We seek the strain along [001] under uniaxial stress at which the uniaxial stress of Be4CdTe5 (I-4m2) reaches -1.1 GPa within 0.1 GPa, using calculations with HSE06 in the unnamed plane-wave code. Runs exist for -1.6, -0.8, +0.8 and +1.6 % and for no other setting.

A first run at -0.8 % gives -0.6 GPa. The value so far is too high. Since more stretching needs more tensile stress, the next setting is -1.6 %, which gives -1.1 GPa. This is within tolerance: -1.6 % gives -1.1 GPa, found in two runs.